This entry tracks the search for the strain along [001] under uniaxial stress that brings the volume per atom of SrS (rock salt) to 27.173 Å³, within 0.030 Å³, using WC calculations in SIESTA 5.4.2. The available runs cover 0, +1, +2 and +3 %, and nothing in between or beyond.

We start at 0 %, which gives 26.777 Å³. So far the result is too low. We know that stretching a crystal usually gives it more volume, so the search moves to +1 %. That run gives 26.979 Å³. The last two points, joined by a straight line, hit the target at about +2.0 %. At +2 %, the nearest setting on offer, the result is 27.179 Å³. That is within the tolerance, so the search stops here.